## Which of the crystals that contain indium has the elastic constant C11 we are after

Among 9 crystals that contain indium, I looked for one with an elastic constant C11 of 147.8 GPa, within 10.0 GPa, calculating one at a time with PBE in the unnamed plane-wave code.

For each candidate, the volume per atom is known from previous calculations:

| candidate | structure | volume per atom (Å³) |
|---|---|---|
| InAg3 | Cu3Au type | 19.006 |
| GaInSb2 | P-4m2 | 33.194 |
| InAlSb2 | R3m | 33.171 |
| Sc4InN5 | I4/mmm | 11.814 |
| Ga2InAs2N | P3m1 | 21.326 |
| Al3InO6 | R-3 | 9.817 |
| ScInN2 | P4/mmm | 12.307 |
| AlGaIn2S6 | R3 | 20.433 |
| AgInTe2 | I-42d | 35.054 |

The guide here was a trend from earlier results for crystals that contain indium, in which a larger volume per atom mostly comes with a lower elastic constant C11. Starting with InAg3, I got an elastic constant C11 of 91.6 GPa. To bring the value up, I chose Sc4InN5, with a smaller volume per atom of 11.814 Å³, and it gave 390.9 GPa. With the result too high, ScInN2 came next because of its larger volume per atom (12.307 Å³). It gave 355.4 GPa. Unfortunately, the search ended without finding it. What the results and the search rule point to is a volume per atom between 12.307 Å³ and 19.006 Å³, and there is no untested candidate left in that range. The closest value was that of InAg3, at 91.6 GPa.